**Finding a crystal with a given mean nearest-neighbour distance among crystals that contain germanium**

We look for a crystal with a mean nearest-neighbour distance of 2.50 Å, within 0.02 Å, among 14 crystals that contain germanium. Each candidate is calculated separately with PBEsol, using the unnamed code.

The table below gives the known mean atomic mass of every candidate.

```
candidate            mean atomic mass (u)
Si6Ge2Sn3C (P3)                      56.8
InGe2Sb3Te4Se4 (Cm)                 103.7
Ge3SnTe4 (R3m)                      105.9
NbMnGe2 (P2_1)                       73.3
Fe2Si3Ge (I4mm)                      44.8
Fe8Si7Ge (R3)                        44.7
SiGe2Pb (Ima2)                       95.1
Ge3As4 (P6_3/m)                      73.9
Co2SiGe (P2_1)                       54.6
HfTiSiGe (Cmm2)                      81.8
Ge2Bi2Te5 (Cm)                      133.5
Ge2SnSe3 (I4/mmm)                    83.5
Ge3Sn3N8 (Pm)                        49.0
PdGe (zinc blende)                   89.5
```

Earlier results for crystals that contain germanium show that those with a higher mean atomic mass mostly have a larger mean nearest-neighbour distance. This trend guides the choice of the next candidate.

1. The search starts with Co2SiGe. Its calculated mean nearest-neighbour distance is 2.32 Å.
2. The value is below the target. The next candidate therefore has a higher mean atomic mass: NbMnGe2, at 73.3 u, gives 2.49 Å.

This is the crystal the search was looking for, so no further candidates need to be checked.